Search among sheets that contain tellurium for a given electron affinity

Which of 14 sheets that contain tellurium has an electron affinity of 3.64 eV, within 0.03 eV? We calculate the electron affinity for one candidate at a time with r2SCAN+rVV10 in VASP. Before these calculations, all structures had been relaxed with rev-vdW-DF2. Below is the band gap for each candidate. These values come from earlier calculations.

\begin{tabular}{lrr}
\hline
candidate & form & band gap (eV) \\
\hline
Mo2Te3Se & 2 layers & 0.95 \\
PbSb2Te4 & 2 layers & 0.52 \\
MoTe2 & 2 layers & 1.08 \\
Sb4Te5Se & 2 layers & 0.47 \\
WTe2 & single layer & 1.21 \\
PbBi2Te4 & parallel, Te over Bi & 0.99 \\
WTeSe & 2 layers & 1.18 \\
Sn2TeSe & 2 layers & 0.83 \\
FePTe3 & single layer & 0.36 \\
WMoTe4 & 2 layers & 1.07 \\
SnBiSbTe4 & 2 layers & 0.56 \\
GeSnBi4Te8 & single layer & 0.89 \\
Sn2BiSb3Te8 & 2 layers & 0.50 \\
CrSiTe3 & single layer & 0.76 \\
\hline
\end{tabular}

The search relies on a rule for sheets that contain tellurium. From earlier results, those with a larger band gap mostly show a smaller electron affinity.

First we calculate Mo2Te3Se. The electron affinity is 3.80 eV. Too high. We pick a candidate with a larger band gap, MoTe2 (1.08 eV). The result is 3.93 eV. Against the rule of thumb, MoTe2 moved away from the target. Other factors than band gap matter too. We go on. Since the result is too high, WTe2 follows, its band gap being larger at 1.21 eV. It gives 3.63 eV. This crystal meets the target of 3.64 eV. The search ends here.